The aim here is to find the biaxial strain in the (001) plane that gives Si3GeC2 (I-4m2) a volume per atom of 12.595 Å³, within 0.030 Å³. I ran the calculations with PET-OMAD-S in UPET 0.3.1. The available settings are -4.5, -3, -1.5 and 0 %. No runs are possible between or beyond these values.

At 0 %, the first run gave 13.196 Å³. At this point the result was too high. It is known that stretching a crystal usually gives it more volume, and that told me which side to search on. The next setting was -3 %, with a result of 12.773 Å³.

A straight line through the last two runs reaches the target at about -4.3 %. The nearest setting available is -4.5 %, and it gave 12.583 Å³. Since this lies within the tolerance, no further runs were needed. The search took three runs in total.